Task: which of 14 crystals of three elements has an elastic constant C33 of 201.5 GPa, within 8.0 GPa? We calculate the elastic constant C33 with PBEsol in VASP 6.6.1, one candidate at a time.

Here is the volume per atom for each candidate, taken from earlier calculations.

<table>
<tr><th>candidate</th><th>structure</th><th>volume per atom (Å³)</th></tr>
<tr><td>Cs2IF</td><td>P4/mbm</td><td>39.370</td></tr>
<tr><td>ScAlN2</td><td>P-4m2</td><td>12.305</td></tr>
<tr><td>Cd3Te2Se</td><td>I-4m2</td><td>32.138</td></tr>
<tr><td>KMgSb</td><td>P4/nmm</td><td>31.313</td></tr>
<tr><td>ZnGaNi2</td><td>P4/mmm</td><td>11.686</td></tr>
<tr><td>Zn2AsI</td><td>R3m</td><td>26.760</td></tr>
<tr><td>HgPb2Te3</td><td>P-3m1</td><td>31.235</td></tr>
<tr><td>Cu2AgRh</td><td>P4/mmm</td><td>13.181</td></tr>
<tr><td>InCu2Au</td><td>P-3m1</td><td>15.777</td></tr>
<tr><td>Pt2IN</td><td>P-4m2</td><td>18.287</td></tr>
<tr><td>Ta2Al5Rh</td><td>P4/mmm</td><td>15.498</td></tr>
<tr><td>PdPtSe2</td><td>P-3m1</td><td>18.142</td></tr>
<tr><td>Pt2SeO</td><td>P4/mmm</td><td>14.968</td></tr>
<tr><td>In2SbP</td><td>R3m</td><td>29.859</td></tr>
</table>

Which candidate comes next? For crystals of three elements, earlier results help. A larger volume per atom there mostly means a lower elastic constant C33.

For ScAlN2, the first candidate, the elastic constant C33 is 226.9 GPa. The result is too high. Next comes a crystal with a larger volume per atom. We take Pt2SeO (14.968 Å³) and get 366.8 GPa. Against the rule of thumb, Pt2SeO moves us away from the target. The volume per atom is clearly not all that counts. The search continues. As the value is too high, the search moved to a larger volume per atom, choosing In2SbP (29.859 Å³). The calculation gave 98.5 GPa. A straight line through the last two results puts the target at a volume per atom of about 24.142 Å³. Of the crystals left, Zn2AsI comes nearest, with 26.760 Å³. It gives 31.8 GPa. The rule of thumb fails for Zn2AsI. Its result moved away from the target. So the volume per atom alone does not decide it. We go on. Since the result is too low, the next candidate has a smaller volume per atom. I chose Ta2Al5Rh (15.498 Å³), which gives 234.8 GPa. From the last two points, a straight line suggests a volume per atom near 17.345 Å³. We take PdPtSe2, which has 18.142 Å³. The result is 201.8 GPa. PdPtSe2 gives 201.8 GPa. This meets the target of 201.5 GPa. It took six runs.